For Ti2SiGe3 (C2), we vary the strain along [001] under uniaxial stress until the volume per atom matches 15.57 Å³ to within 0.01 Å³, calculated with PBE in GPAW. The accessible settings are restricted to -1, -0.5, 0, +0.5 and +1 %.

The first run, at 0 %, gives 15.65 Å³. -0.5 % is chosen next because the value is too high and stretching a crystal usually gives it more volume. This run gives 15.61 Å³.

The last two results, joined by a straight line, meet the target at roughly -1.00 %. At -1 %, the nearest setting, the calculation yields 15.57 Å³. The search is complete after three runs, since this value matches the target within the tolerance.